We search 15 crystals of space group R3m for one with a band gap of 1.326 eV (to within 0.060 eV), calculating candidates one by one with WC in SIESTA. We start from the formation energy of the candidates, as found in earlier calculations.

```
candidate,formation energy (eV/atom)
AlInAs2,-0.33
Zn2Cd3Te5,-0.29
AlIn3As4,-0.25
AlIn3Sb4,-0.07
AlIn3P4,-0.28
MgIn3Pt2,-0.50
Ni3Cu3Sn2,-0.01
CaHfO2F2,-3.77
Ga2AsP,-0.35
B5Sb2P3,0.02
LiSbSeO,-0.94
Ga5Sb4As,-0.14
InAgSeS,-0.39
RbIO3,-0.94
Zn3CdSeS3,-0.77
```

Since earlier results for crystals of space group R3m mostly pair a higher formation energy with a smaller band gap, we choose candidates accordingly.

1. The first result, for AlInAs2, is 0.509 eV.
2. Since the value falls short, we try LiSbSeO, whose formation energy is lower at −0.94 eV/atom. It gives 1.293 eV.

The search ends here, since this crystal is the one that matches 1.326 eV.